# MgZnO2 (R-3m): setting the transverse strain through the choice of strain along [0001] under uniaxial stress

I searched for the strain along [0001] under uniaxial stress that gives MgZnO2 (R-3m) a transverse strain of -0.257 %, accepting a deviation of 0.050 %. All runs used PBEsol with the unnamed code. Calculations can only be run at the following settings: -2, -1, +1 and +2 %.

At +2 %, the calculation gives -0.449 %. Because a crystal that is stretched in one direction usually shrinks across it, and the current value is too low, the appropriate next step is -1 %. The run there gives 0.243 %. Drawing a straight line through the two most recent points puts the target near +1.2 %, so the next run is at +1 %, the closest setting available, and it yields -0.230 %. That is close enough to the target of -0.257 %, and the search concludes after three runs.